Li3N (P6/mmm): adjusting biaxial strain in the (0001) plane to reach a required minimum direct gap

At which biaxial strain in the (0001) plane does the minimum direct gap of Li3N (P6/mmm) reach 2.86 eV, within 0.01 eV? This is answered by calculations with PBE0 in Quantum ESPRESSO. The structures were not relaxed with the method used here but were obtained earlier with PBEsol. Calculations are available only at the following settings: -2.4, -1.2, 0, +1.2 and +2.4 %.

We begin at 0 %, which yields 2.89 eV. With the value above the target and no trend yet known, the next run is at -1.2 %. It yields 2.92 eV. A linear estimate gives about +1.2 %. The next run uses the nearest available setting, +1.2 %, and yields 2.86 eV. This agrees with the target of 2.86 eV to within the tolerance, which ends the search after three runs.